The aim is to find the biaxial strain in the (001) plane at which the density of ZrSi2GeO8 (C2/m) equals 4.90 g/cm³ to within 0.01 g/cm³. Calculations were performed with rigid-ion Morse in LAMMPS. The computed settings are restricted to 0, +0.8, +1.6 and +2.4 %.

Starting at 0 %, the calculation gives 5.00 g/cm³. It is known that stretching a crystal usually lowers its density. As the value so far is too high, the next run used +1.6 % and yielded 4.91 g/cm³. This is within the tolerance, and the search ends after two runs.